Using VASP with LDA, we determined which strain along [11-20] under uniaxial stress brings the mean nearest-neighbour distance of AlGa2InS6 (R3) to 2.3779 Å, allowing a deviation of 0.0003 Å. Runs are available at -1.5, 0, +1.5 and +3 % and at no other settings.

At +3 %, the calculated value is 2.3790 Å.

The current value is too high. As stretching a crystal usually moves its atoms apart, the appropriate next setting is 0 %, and this yields 2.3777 Å.

This meets the target within the tolerance, and the search is therefore complete.

Interpolated between the calculated settings, the exact value 2.3779 Å lies at approximately +0.46 %.